# Maximum gap near the Fermi level of point defects in crystals that contain carbon: screening for a target value

Target: maximum gap near the Fermi level of 1.52 eV, within 0.05 eV, among 12 point defects in crystals that contain carbon. Method PBE, program GPAW, one candidate per run. The table below lists the distance to the site's neighbours for each candidate, as obtained in earlier calculations.

```
candidate  crystal structure                                            defect  mean distance to neighbours (Å)
C                    diamond                         O-doped, cell of 32 atoms                           1.7460
HfSiC2                  P3m1                                           16.7% P                           2.3569
GeC              zinc blende                         B-doped, cell of 32 atoms                           2.0278
Al2CS                    R3m                        Br-doped, cell of 28 atoms                           2.6226
Ga2CS                   P3m1  12.5% Cd, +2% biaxial strain in the (0001) plane                           2.2611
TiSi5C6                 P3m1                        In-doped, cell of 48 atoms                           2.1717
LiC                     Immm   25% Mg, −1.5% biaxial strain in the (100) plane                           2.1685
Si3SnC4                 P3m1                         P-doped, cell of 32 atoms                           2.2934
Si6GeC5                 P31m                         N-doped, cell of 36 atoms                           1.9214
SiC              zinc blende                        Sn-doped, cell of 32 atoms                           2.1141
Si2GeC                 I-42d                        Sb-doped, cell of 32 atoms                           2.5422
Si7SnC8                   Cm                                          7.14% Bi                           2.2097
```

For point defects in crystals that contain carbon, a larger distance to the site's neighbours has mostly been found together with a smaller maximum gap near the Fermi level in earlier results. The next candidate was selected on this basis.

1. Si7SnC8 with 7.14% Bi is calculated first: 1.27 eV.
2. Since the result is too low, Sn-doped SiC follows, its distance to the site's neighbours being smaller at 2.1141 Å. It gives 1.41 eV.
3. From a straight line through the latest two points, a distance to the site's neighbours of about 2.0390 Å is expected. B-doped GeC (2.0278 Å) is calculated next: 1.45 eV.
4. Linear estimate: distance to the site's neighbours about 1.8768 Å. The closest remaining candidate is N-doped Si6GeC5, at 1.9214 Å. Result: 1.54 eV.

With this result the search ends, since this crystal is the one being looked for.